We want to find the pressure at which Ca (fcc) has a volume per atom of 37.1 Å³, give or take 0.1 Å³. The runs use PBE in SIESTA. Keep in mind that calculations can be run only at 0, 0.5, 1 and 2 GPa, so the answer has to be one of these settings.

The first run, at 1 GPa, gives 38.4 Å³.

The result so far is too high, and pressure lowers the volume per atom. On that basis the search continues with 2 GPa, which returns 37.1 Å³.

That is close enough to the target of 37.1 Å³, and the search stops after two runs.